### Finding the biaxial strain in the (0001) plane that gives Zn3SeS2 (P3m1) a chosen mean nearest-neighbour distance

We seek the biaxial strain in the (0001) plane at which Zn3SeS2 (P3m1) has a mean nearest-neighbour distance of 2.324 Å, to within 0.001 Å. The answer comes from PET-OMAD-S+D3(BJ) calculations run in UPET. No settings other than -1.5, 0, +1.5 and +3 % can be run.

The first setting tried is 0 %. It gives 2.314 Å. So far the value is too low. The relevant fact is that stretching a crystal usually moves its atoms apart. Accordingly, +1.5 % is tried next. Its result is 2.324 Å. This result is within the tolerance. No further run is needed.